Selecting from crystals that contain carbon by band gap

Which of 9 crystals that contain carbon has a band gap of 5.33 eV, within 0.40 eV? The search answers this by calculating one candidate at a time with G0W0@r2SCAN in VASP 6.6.1. These calculations start from structures relaxed with r2SCAN+rVV10.

For every candidate, the mean atomic mass is already known. It is given in the table below.

```
candidate       mean atomic mass (u)
Se2C (rutile)                  56.65
SnC (P6_3/mmc)                 65.36
SiC (P6_3/mmc)                 20.05
CS2 (rutile)                   25.38
CO2 (rutile)                   14.67
CO2 (P4_2/mnm)                 14.67
CO2 (Cmce)                     14.67
CO2 (R-3c)                     14.67
Te2C (rutile)                  89.07
```

Within crystals that contain carbon, the band gap is mostly smaller where the mean atomic mass is higher. This rule from earlier results directs the search.

Candidate 1 is Se2C, with a band gap of 4.20 eV. This is below the target. The next crystal is CS2, whose mean atomic mass of 25.38 u is lower. It gives 5.42 eV. The target of 5.33 eV is reached within the tolerance. This crystal is the answer, found after two runs.